# Exercise: searching crystals of four elements for a wanted maximum zone-centre phonon frequency without LO shift

The task is to find, among 12 crystals of four elements, a crystal whose maximum zone-centre phonon frequency without LO shift is 616.4 cm⁻¹. A deviation of 20.0 cm⁻¹ is allowed. The calculations use MACE-MPA-0 in MACE, one crystal after another.

Start with what is known. Earlier calculations give the following mean nearest-neighbour distances for the candidates.

```
candidate             mean nearest-neighbour distance (Å)
CdSnH2O4 (Pm)                                       1.438
MnAu2GeS4 (I-42m)                                   2.352
YSc2AlO6 (P4/mmm)                                   2.178
BaNbAl2O6 (I-42m)                                   2.037
ScAlFe4N2 (P-6m2)                                   2.085
La2ScInO6 (P4/mmm)                                  2.215
LuAlBi2O6 (P4/mmm)                                  2.101
Ca2NbSnO6 (I4/m)                                    2.138
LuCo2SiGe (I4mm)                                    2.419
Sn2Pb2Te3Se (P4/mmm)                                3.155
Zr3Ti4TaSi8 (Pmm2)                                  2.623
Zn4CdNiAu2 (R-3m)                                   2.610
```

What do earlier results tell us? For crystals of four elements, the maximum zone-centre phonon frequency without LO shift is mostly lower when the mean nearest-neighbour distance is larger. We pick candidates with this in mind.

1. The search begins with MnAu2GeS4, which gives 294.0 cm⁻¹.
2. The value is below the target. The next candidate should have a smaller mean nearest-neighbour distance. We take Ca2NbSnO6, whose mean nearest-neighbour distance is 2.138 Å. The result is 620.7 cm⁻¹.

This crystal meets the target of 616.4 cm⁻¹. We stop after two runs.